In this example, the question is at which biaxial strain in the (0001) plane the maximum zone-centre phonon frequency without LO shift of ZnCdSeS (R3m) reaches 431 cm⁻¹, within 1 cm⁻¹. To answer it, we run calculations with Stillinger-Weber in LAMMPS 22 Jul 2025. In this tutorial, the only settings we can run are -1, -0.5, 0, +0.5 and +1 %.

The first calculation, at 0 %, gives 425 cm⁻¹. Too low so far. One run is not enough to tell the direction, so the next calculation is at −1 %, giving 431 cm⁻¹. That is within the tolerance of the target, so the search is finished.